Selecting crystals that contain carbon by Fermi velocity

Calculations with LAK in VASP, done one candidate at a time, are used to find which of 10 crystals that contain carbon has a Fermi velocity of 6.677 ×10⁵ m/s within 0.200 ×10⁵ m/s. All structures were first relaxed with LDA.

Each candidate's mean atomic mass, known beforehand, is given in the following table.

```json
[
  {"candidate": "ZrHfCN (R3m)", "mean atomic mass (u)": 74},
  {"candidate": "TaWC2 (R-3m)", "mean atomic mass (u)": 97},
  {"candidate": "TiWC2 (R-3m)", "mean atomic mass (u)": 64},
  {"candidate": "HfTaCN (R3m)", "mean atomic mass (u)": 96},
  {"candidate": "TaCrC2 (R-3m)", "mean atomic mass (u)": 64},
  {"candidate": "HfNbCN (R3m)", "mean atomic mass (u)": 74},
  {"candidate": "HfVCN (R3m)", "mean atomic mass (u)": 64},
  {"candidate": "TiMoCN (P4/mmm)", "mean atomic mass (u)": 42},
  {"candidate": "TiVCN (P4/mmm)", "mean atomic mass (u)": 31},
  {"candidate": "TiCrCN (P4/mmm)", "mean atomic mass (u)": 31}
]
```

Earlier results for crystals that contain carbon show that those with a higher mean atomic mass mostly have a higher Fermi velocity. This guides the choice among the candidates.

Starting with TaWC2 gives 8.075 ×10⁵ m/s. Too high a value calls for a lower mean atomic mass. The candidate ZrHfCN, with 74 u, is calculated next and gives 9.231 ×10⁵ m/s. ZrHfCN does not follow the rule of thumb: its result lies further from the target. The mean atomic mass is only part of the picture. With the result too high, TiMoCN is chosen for its lower mean atomic mass of 42 u. It returns 6.403 ×10⁵ m/s. With the result too low, TiWC2 is chosen for its higher mean atomic mass of 64 u. It returns 6.655 ×10⁵ m/s. That value meets the target of 6.677 ×10⁵ m/s, so this crystal is the one looked for.